The pressure at which Si7Ge (Cmm2) reaches a target density

At which pressure does the density of Si7Ge (Cmm2) reach 2.588 g/cm³, within 0.007 g/cm³? This is answered by calculations with PBE in CP2K 2026.2. Calculations are available only at the following settings: 0, 1.5, 3 and 4.5 GPa.

We begin at 0 GPa, which yields 2.541 g/cm³. Because pressure raises the density, a result that is too low tells us which side to search next. The protocol takes 3 GPa and obtains 2.635 g/cm³. Assuming a straight-line dependence through the last two runs, the target would be met at about 1.5 GPa. At 1.5 GPa, the nearest available setting, the result is 2.589 g/cm³. That is within the tolerance, and no further run is needed.

The following table gathers the runs described so far, listed in the sequence in which they were performed.

```
pressure (GPa)  density (g/cm³)
0                         2.541
3                         2.635
1.5                       2.589
```